# Which of the crystals of space group I4/m that contain tellurium has the wanted density

The aim is to find, among 9 crystals of space group I4/m that contain tellurium, one with a density of 6.40 g/cm³, within 0.06 g/cm³. Candidates are calculated one by one with PBE in VASP. Known mean atomic mass of the candidates:

| candidate | mean atomic mass (u) |
|---|---|
| Hf5Te4 | 155.87 |
| WTeO6 | 50.93 |
| Ti5Te4 | 83.30 |
| Tl2Te5 | 149.54 |
| Ba2CaTeO6 | 53.83 |
| Sr2CuTeO6 | 46.24 |
| MoTeO6 | 39.94 |
| Ga2Te5 | 111.06 |
| Sr2PtTeO6 | 59.39 |

In earlier results for crystals of space group I4/m that contain tellurium, mean atomic mass and density mostly rise together. A candidate with a higher mean atomic mass is therefore expected to have a higher density.

The first candidate is MoTeO6, with a density of 4.94 g/cm³.

Too low. Next comes Ti5Te4, with a higher mean atomic mass of 83.30 u. Result: 6.39 g/cm³.

That matches 6.40 g/cm³ within the tolerance. The search stops after two runs.